# Matching a chosen surface energy among films with (10-10) faces: a worked exercise

Our target is a surface energy of 0.54 J/m², with a tolerance of 0.10 J/m². The candidates are 11 films with (10-10) faces. We compute their surface energies one by one with PET-OMat-S in UPET.

The table lists the mean nearest-neighbour distance of each candidate. These values come from earlier calculations.

<table>
<tr><th>candidate</th><th>crystal structure</th><th>film</th><th>mean nearest-neighbour distance (Å)</th></tr>
<tr><td>LaZnNi(10-10)</td><td>P-62m</td><td>12.6 Å</td><td>2.701</td></tr>
<tr><td>VAlC2(10-10)</td><td>P6_3mc</td><td>14.3 Å</td><td>1.931</td></tr>
<tr><td>FePd(10-10)</td><td>NiAs type</td><td>6.9 Å</td><td>2.582</td></tr>
<tr><td>PdTe(10-10)</td><td>NiAs type</td><td>10.8 Å</td><td>2.771</td></tr>
<tr><td>In3Ag2(10-10)</td><td>P-3m1</td><td>8.3 Å</td><td>2.871</td></tr>
<tr><td>ZrTa2C3(10-10)</td><td>P-3m1</td><td>11.0 Å</td><td>2.135</td></tr>
<tr><td>Ru(10-10)</td><td>hcp</td><td>4.6 Å</td><td>2.585</td></tr>
<tr><td>Co3Ni2Ir(10-10)</td><td>P-3m1</td><td>8.8 Å</td><td>2.438</td></tr>
<tr><td>CdPbSeS(10-10)</td><td>P6_3mc</td><td>7.1 Å</td><td>2.666</td></tr>
<tr><td>YSc2N3(10-10)</td><td>P-3m1</td><td>5.7 Å</td><td>2.041</td></tr>
<tr><td>InN(10-10)</td><td>wurtzite</td><td>9.3 Å</td><td>2.120</td></tr>
</table>

Earlier results give us a guide for films with (10-10) faces. In them, the mean nearest-neighbour distance and the surface energy mostly move in opposite directions. So a larger mean nearest-neighbour distance points to a lower surface energy.

The search begins with VAlC2(10-10), which gives 1.73 J/m². Too high. Next comes Co3Ni2Ir(10-10), with a larger mean nearest-neighbour distance of 2.438 Å. It yields 2.25 J/m². For Co3Ni2Ir(10-10), the value went the wrong way. So the mean nearest-neighbour distance does not fully determine the outcome. The search goes on. We are above the target. We therefore move to a larger mean nearest-neighbour distance. The candidate In3Ag2(10-10) has 2.871 Å and gives 0.51 J/m². This lies within the tolerance. The search therefore stops at this crystal.